With PBEsol in Quantum ESPRESSO, the formation energy of 10 crystals that contain ruthenium is calculated in turn to find one within 0.1000 eV/atom of -1.8699 eV/atom.

Earlier calculations supply the following values of mean nearest-neighbour distance:

| candidate | mean nearest-neighbour distance (Å) |
|---|---|
| Sr2HfRuO6 (P4/mmm) | 2.145 |
| La2AlRuO6 (R-3) | 2.012 |
| TaAlRhRu (P4mm) | 2.608 |
| Ru5Si4Ge (R-3m) | 2.504 |
| TaRu (Imma) | 2.668 |
| Ir2RuW (Pmm2) | 2.683 |
| Nb2CuRu (P4mm) | 2.645 |
| RuS2 (Pa-3) | 2.243 |
| BaRu2PbO6 (P4/mmm) | 2.137 |
| NiRu5 (P-6m2) | 2.579 |

Earlier results for crystals that contain ruthenium show that those with a larger mean nearest-neighbour distance mostly have a higher formation energy. This guides the choice.

For La2AlRuO6, the first candidate, the formation energy is -2.7801 eV/atom. That is too low, so a crystal with a larger mean nearest-neighbour distance comes next: RuS2, with 2.243 Å. It gives -0.7224 eV/atom. Through the last two results, a straight line meets the target near a mean nearest-neighbour distance of 2.114 Å. BaRu2PbO6, with 2.137 Å, is closest of those left and gives -1.4242 eV/atom. No untried candidate has a mean nearest-neighbour distance between 2.012 Å and 2.137 Å, the range indicated by the results and the search rule. The search therefore ends without a hit. Of the crystals tried, BaRu2PbO6 came closest, at -1.4242 eV/atom.